This experiment determines, with WC in SIESTA, the biaxial strain in the (11-20) plane at which Al2NiCu5 (R-3m) has a volume per atom within 0.020 Å³ of 11.412 Å³. Only the settings -3, -2, -1 and 0 % are available for the calculations.

At 0 % the first result is 11.892 Å³. At this stage the result is too high, and stretching a crystal usually gives it more volume. Setting −1 % is therefore run next. It gives 11.736 Å³. Drawing a straight line through the two latest results puts the target near −3.1 %, so the next run is at −3 %. It gives 11.421 Å³. The value is within the tolerance, which ends the search after three runs.